Target: a volume per atom of 8.70 Å³ for B6P (R-3m), within 0.01 Å³. The setting to vary is the pressure. All runs use PBE in Quantum ESPRESSO 7.5. Only 0, 1.5, 3 and 6 GPa can be used. Other settings are not available for runs.

The search starts at 0 GPa. The result is 8.77 Å³. The value so far is too high. It is known that pressure lowers the volume per atom. The next setting is therefore 3 GPa. It gives 8.64 Å³. The last two runs define a straight line. It meets the target near 1.6 GPa. The run is made at 1.5 GPa, the nearest setting, and gives 8.70 Å³. The result meets the target of 8.70 Å³ within the tolerance. The search stops after three runs.